I looked among 9 crystals that contain copper for a mean nearest-neighbour distance of 2.19 Å, within 0.02 Å. The mean nearest-neighbour distance was calculated for one candidate after another, with MACE-MPA-0 in MACE.

The mean atomic mass of each candidate is already known and is listed below.

```
candidate          mean atomic mass (u)
LiCu2P2 (I4/mmm)                   39.2
MgCuO2 (I4_1/amd)                  30.0
CuMo (WC type)                     79.7
TiAlCu2 (P4mm)                     50.5
Al2Cu (I4/mmm)                     39.2
TaCu2 (P6/mmm)                    102.7
LiCu3O2 (Pn-3m)                    38.3
BaCoCuAs2 (I-4m2)                  81.9
NiCuSb2 (P-3m1)                    91.4
```

I relied on a trend seen in earlier results for crystals that contain copper: where the mean atomic mass is higher, the mean nearest-neighbour distance is mostly larger as well. My first calculation was for Al2Cu. The result is 2.63 Å. The result lies above the target, so the next candidate was MgCuO2, with a lower mean atomic mass of 30.0 u. Its result is 2.04 Å. The linear estimate from the last two results is a mean atomic mass of about 32.3 u. Among the remaining crystals, LiCu3O2 with 38.3 u is nearest, and its result is 2.20 Å. So this is the crystal that the search was meant to find, reached after three runs.